**Tuning the volume per atom of AlBAsN (R3m) by strain along [0001] under uniaxial stress**

For AlBAsN (R3m), the strain along [0001] under uniaxial stress is sought at which the volume per atom equals 12.16 Å³ to within 0.01 Å³. The runs use PBEsol in Quantum ESPRESSO. Calculations can be done at -3, -2, -1 and 0 % and at no other setting.

Starting at 0 %, the result is 12.35 Å³.

It is known that stretching a crystal usually gives it more volume. With the current value too high, the search continues at -2 %, which yields 12.16 Å³.

With this value the target of 12.16 Å³ is met, and no further run is needed.